Selecting from crystals of space group R3m by mean nearest-neighbour distance

Among 13 crystals of space group R3m, we look for a mean nearest-neighbour distance of 2.19 Å, to within 0.02 Å, running r2SCAN in the unnamed plane-wave code for one candidate after another.

Each candidate's mean atomic mass is known in advance and listed below.

\begin{tabular}{lr}
\hline
candidate & mean atomic mass (u) \\
\hline
ZrTi4Nb3N8 & 42.1 \\
GaIn3Sb4 & 112.7 \\
V2Ru3Ge2 & 78.6 \\
NbWC & 96.3 \\
MgSnAsP & 62.2 \\
GaIn3P4 & 67.3 \\
Ga2SbN & 68.8 \\
Sc3ZnGaCdO8 & 36.5 \\
ZnCdSeS & 72.2 \\
VWCS & 69.7 \\
GaIn3As4 & 89.2 \\
Ga7As5P2 & 66.0 \\
WMoSi & 102.6 \\
\hline
\end{tabular}

Earlier results for crystals of space group R3m show that those with a higher mean atomic mass mostly have a larger mean nearest-neighbour distance. This guides the choice.

1. The first candidate is Ga2SbN, and its mean nearest-neighbour distance comes out as 2.15 Å.
2. That is too low, so a crystal with a higher mean atomic mass is next: ZnCdSeS, whose mean atomic mass is 72.2 u. It gives 2.46 Å.
3. Above target, so the search moves to a lower mean atomic mass: VWCS at 69.7 u gives 2.19 Å.

This is the crystal that was looked for. It meets 2.19 Å, and the search needed three runs.